The question is at which pressure the change in volume per atom of Ge2PbC (P3m1) comes to −0.817 %, within 0.100 %. It was answered by calculations with rev-vdW-DF2 using VASP 6.6.1. Results can be obtained at 0.5, 1, 1.5 and 2 GPa, and at no other settings.

A first run was made at 1 GPa and gave −1.450 %. As the value was too low and the direction of change was not yet known, a second run was made at 0.5 GPa. It gave −0.763 %. With this, the target was reached to within the tolerance after two runs in total.